For LaNiSnH2 (P6_3/mmc), at which strain along [0001] under uniaxial stress does the uniaxial stress come to -3.1 GPa within 0.3 GPa? This is settled by r2SCAN calculations in the unnamed plane-wave code. The set-up allows -3, -1.5, +1.5 and +3 % only, so any answer has to come from one of these.

First run at -1.5 %: -1.4 GPa. Because more stretching needs more tensile stress, and the current value is too high, -3 % is the setting to try next. It gives -3.0 GPa. That is within the tolerance of the target, so the search stops here after two runs.